## Candidates for a given band gap among crystals of space group P-4m2

It is to be found which of 10 crystals of space group P-4m2 reaches a band gap of 3.34 eV to within 0.20 eV. For this, HSEsol calculations in VASP 6.6.1 are run on one candidate at a time. Prior to these calculations, all structures were relaxed with PBEsol.

Each candidate is listed below with its mean atomic mass, which was known beforehand.

| candidate | mean atomic mass (u) |
|---|---|
| ZrHfGe2O8 | 45.2 |
| Ga2SbAs | 84.0 |
| HgZnTe2 | 130.3 |
| Al2AsP | 40.0 |
| AlInAs2 | 72.9 |
| ZnCdO2 | 52.4 |
| LaTaO4 | 64.0 |
| CdHgS2 | 94.3 |
| HgCdSe2 | 117.7 |
| ZrHfSn2O8 | 52.9 |

Among crystals of space group P-4m2, a higher mean atomic mass has mostly been found together with a smaller band gap in earlier results. The choice of the next candidate is guided by this.

1. A first calculation was made for HgCdSe2, giving 0.55 eV.
2. The value is too low. The search moves to a lower mean atomic mass. For LaTaO4, with 64.0 u, the result is 3.42 eV.

Since this crystal meets the target, it is taken as the result of the search, which required two runs.